**Target minimum direct gap of Al2Ga6AsP7 (P3m1): search over the biaxial strain in the (0001) plane**

The biaxial strain in the (0001) plane is varied until the minimum direct gap of Al2Ga6AsP7 (P3m1) lies within 0.020 eV of 1.068 eV. The minimum direct gap is obtained with PBEsol in Quantum ESPRESSO 7.5. Only the settings 0, +0.75, +1.5 and +2.25 % are available for calculation.

A first calculation at 0 % gives 1.217 eV. At the starting setting, which lies at one end of the range, the value came out too high. All remaining candidates lie on one side of this setting. Of these, +0.75 % was run next. Its result is 1.110 eV. The last step moved toward the target without reaching it. Going further, the run at +1.5 % gives 1.004 eV. Between +0.75 % and +1.5 % there is no further setting to try. The results for these two settings enclose the target of 1.068 eV. Neither is close enough to it. The best available choice is +0.75 %, which gives 1.110 eV. A linear estimate puts the target at about +1.05 %.